For Ga2Tl2TeSe3 (P3m1), the aim is to locate the strain along [11-20] under uniaxial stress at which the density equals 6.554 g/cm³ within 0.007 g/cm³. The runs below were done with PBE+D3(BJ) in VASP. For this question the available runs cover -2.4, -1.2, 0, +1.2 and +2.4 % only.

Starting at 0 %, the calculation gives 6.618 g/cm³. The value so far is too high, and since stretching a crystal usually lowers its density, the next setting to try is +2.4 %, which gives 6.558 g/cm³. This meets the target of 6.554 g/cm³ within the tolerance, and the search is complete.